## Candidates with a given density of states near the Fermi level from crystals that contain lead

For 9 crystals that contain lead, the question is which one has a density of states near the Fermi level of 0.357 states/eV per atom, give or take 0.020 states/eV per atom. The density of states near the Fermi level of each candidate is calculated in turn with r2SCAN+SOC in the unnamed code. For the crystal structures, a prior relaxation with PBE was used. Already available for all candidates is the mean atomic mass, given in this table.

| candidate | structure | mean atomic mass (u) |
|---|---|---|
| CdCuPb2O4 | P4/mmm | 81.8 |
| Pd3GePb2 | R-3m | 134.4 |
| KNaPb7 | P3m1 | 168.1 |
| Ge2SnPb3C2 | P3m1 | 113.7 |
| Na2CdPb | F-43m | 91.4 |
| Au2PbSb2 | Cmcm | 168.9 |
| SiGe2Pb | P3m1 | 95.1 |
| SiGePb | Cm | 102.6 |
| Au2PbP2 | Cmcm | 132.6 |

Guided by earlier results for crystals that contain lead, the search assumes that a higher mean atomic mass mostly means a higher density of states near the Fermi level. First in line is CdCuPb2O4, with a density of states near the Fermi level of 0.102 states/eV per atom. Too low. The search turns to Au2PbP2, whose mean atomic mass of 132.6 u is higher, and finds 0.294 states/eV per atom. Since the value is below the target, a candidate with a higher mean atomic mass is chosen: Pd3GePb2, at 134.4 u. Its result is 0.480 states/eV per atom. After three runs, the search ends without a match. Judging from the computed results and the search rule, the mean atomic mass of the wanted crystal is expected to lie between 132.6 u and 134.4 u. No remaining candidate has a mean atomic mass in that interval. The closest result was that of Au2PbP2, with 0.294 states/eV per atom.